Search over share of Zn replaced by Cd for a set density of ZnO (wurtzite)

Goal for ZnO (wurtzite): find the share of Zn replaced by Cd that gives a density of 6.229 g/cm³, to within 0.040 g/cm³. Runs are done in SevenNet at the SevenNet-0+D3(BJ) level. We can set up runs at 0, 33.3, 66.7, 83.3 and 100 % and at no other setting.

Beginning with 100 %, the value comes out at 6.413 g/cm³.

Too high on the first run, which already used an extreme setting. The remaining choices all lie on one side. Trying 83.3 %: 6.339 g/cm³.

Straight-line estimate: 58 %. The run at 66.7 %, nearest to it, yields 6.251 g/cm³.

This meets the target of 6.229 g/cm³. Search ends.